Finding the biaxial strain in the (001) plane at which TiN (rock salt) reaches a wanted density

Question: for which biaxial strain in the (001) plane is the density of TiN (rock salt) equal to 5.616 g/cm³, within 0.010 g/cm³? I settle it with calculations at the PBEsol level in Quantum ESPRESSO. I can only carry out calculations at -1, 0, +1 and +2 % and at no other setting.

At 0 % I obtain 5.529 g/cm³.

-1 % is the next setting I try, because the value is too low and stretching a crystal usually lowers its density. It yields 5.618 g/cm³.

I am now within the tolerance of the target and stop after two runs.